## Tuning the volume per atom of GaInSb2 (P3m1) by biaxial strain in the (0001) plane

For GaInSb2 (P3m1) I looked for the biaxial strain in the (0001) plane that gives a volume per atom of 33.2 Å³, accepting a deviation of up to 0.1 Å³. The calculations were done with rSCAN in VASP 6.6.1. The settings open to me are -2, -1, +1 and +2 %. Nothing in between can be run.

The first run, at -1 %, gives 31.7 Å³.

It is known that stretching a crystal usually gives it more volume. The value I have is too low, so I stepped to +2 % on the appropriate side and obtained 33.2 Å³.

With 33.2 Å³ at +2 %, the target of 33.2 Å³ is met.